Screening of crystals of space group P-3m1 for a target minimum direct gap

We sought, among 10 crystals of space group P-3m1, a crystal with a minimum direct gap of 2.6 eV, within 0.1 eV. The minimum direct gap was calculated for one candidate at a time with PBE0 in VASP 6.6.1. Structural relaxation had been carried out with PBE+D3(BJ) before the present calculations.

The following table gives the known mean atomic mass for every candidate.

\begin{tabular}{lr}
\hline
candidate & mean atomic mass (u) \\
\hline
Mg3H4O5 & 13 \\
Al2S3 & 30 \\
HfSn3Se8 & 97 \\
Ga2S3 & 47 \\
NiO2 & 30 \\
Sb2S3 & 68 \\
ZrHf2Se6 & 102 \\
Ga2TeSe & 87 \\
WSeS & 98 \\
PtSnS4 & 74 \\
\hline
\end{tabular}

For crystals of space group P-3m1, earlier calculations indicate that the minimum direct gap is mostly smaller where the mean atomic mass is higher. This relation informed the order in which candidates were examined.

The first calculation, for HfSn3Se8, yields a minimum direct gap of 1.5 eV. The result is under the target, so we moved to PtSnS4, a crystal with a lower mean atomic mass (74 u). Its value is 2.8 eV. A linear estimate from the two most recent results places the target near a mean atomic mass of 78 u. The nearest remaining candidate is Ga2TeSe, with 87 u, which yields 1.8 eV. The search ended without success. Judging from the values already computed and from the rule by which candidates were chosen, a suitable crystal would have its mean atomic mass in the range 74 u to 87 u. No remaining candidate meets this condition. Of those calculated, PtSnS4 came closest, at 2.8 eV.